Target: a maximum zone-centre phonon frequency without LO shift of 528.1 cm⁻¹ for HgO (C2/c), within 2.0 cm⁻¹. The setting varied is pressure, and the maximum zone-centre phonon frequency without LO shift is calculated with PET-OMat-S+D3(BJ) using UPET. Runs are available only at 0, 1.5, 3, 4.5 and 6 GPa.

Starting at 4.5 GPa yields 519.8 cm⁻¹. The result falls short of the target, and a single run cannot tell which way to move. At 3 GPa, the second run gives 528.8 cm⁻¹. This lies within tolerance of the target of 528.1 cm⁻¹, and the search ends after two runs.